A value of the pressure is looked for at which the lattice parameter b of Ni3Cu3Sn2 (Pmm2) lies within 0.0040 Å of 5.3523 Å. The calculations are done in UPET with PET-OMat-S. For this question, the settings at which runs can be carried out are 0, 2, 4 and 6 GPa, and no others.

To begin with, a calculation is made at 0 GPa. It gives 5.4000 Å. The result obtained so far is too high. This can be corrected by using the fact that pressure usually shortens the lattice parameters. On that basis 2 GPa is chosen, giving 5.3746 Å. A straight line through the last two runs reaches the target at about 3.8 GPa. The nearest setting available is 4 GPa, where 5.3509 Å is obtained. The difference from the target, 5.3523 Å, is now within the tolerance, so the search can be ended.